The task: find one of 12 crystals that contain mercury whose volume per atom is 30.505 Å³, within 0.900 Å³. We calculate candidates one by one with PET-OMat-S in UPET. The mean atomic mass needs no new calculation. The table shows it for each candidate.

| candidate | mean atomic mass (u) |
|---|---|
| SrHg2Si2 (I4/mmm) | 109.0 |
| HgTe (zinc blende) | 164.1 |
| AgHgAsS3 (Cc) | 79.9 |
| MnHgSe2 (R3m) | 103.4 |
| HgS (zinc blende) | 116.3 |
| Mg3Hg2O5 (R-3m) | 55.4 |
| ZnGaHgBi2 (P2/m) | 150.7 |
| Mg3HgTe4 (P-43m) | 98.0 |
| MgHg4SeS4 (R3m) | 103.4 |
| Hg5Te2S3 (R3m) | 135.4 |
| HgAs2O6 (P-31m) | 49.6 |
| MnHgPI (P3m1) | 103.4 |

We draw on earlier results for crystals that contain mercury. In these, a higher mean atomic mass mostly means a larger volume per atom. That steers the choice.

We start with SrHg2Si2. The result is 23.578 Å³. This is too low. So we pick a crystal with a higher mean atomic mass: Hg5Te2S3, with 135.4 u. It gives 30.868 Å³. That matches the target of 30.505 Å³, and we stop here after two runs.